Find, with PBEsol in VASP 6.6.1, the biaxial strain in the (001) plane that gives CoNi4Si10 (I4/m) a volume per atom of 12.993 Å³ within 0.020 Å³. Runs can be made at -2, -1, 0, +1 and +2 % only.

A first run at 0 % yields 12.833 Å³. Value too low. Since stretching a crystal usually gives it more volume, next: +2 %, giving 13.004 Å³. The result is close enough to 12.993 Å³, so the search is complete after two runs. By interpolation, exactly 12.993 Å³ corresponds to about +1.87 %.